## Finding the strain along [010] under uniaxial stress that gives La2Ti2O7 (Cmc2_1) the wanted volume per atom

The aim is to locate the strain along [010] under uniaxial stress for which La2Ti2O7 (Cmc2_1) has a volume per atom of 12.366 Å³, accurate to 0.010 Å³, and Quantum ESPRESSO 7.5 calculations at the PBEsol level serve this purpose. Because runs can be performed only at -3.6, -2.4, -1.2 and 0 %, the discussion that follows is confined to these settings.

At 0 %, the initial calculation yields 12.456 Å³. The result so far was too high, and since stretching a crystal usually gives it more volume, the next run used -1.2 %, which gave 12.362 Å³. This value is within the tolerance of the target, so no further runs were needed, and the search was complete after two runs. An interpolation between the runs places the exact value of 12.366 Å³ at about -1.15 %.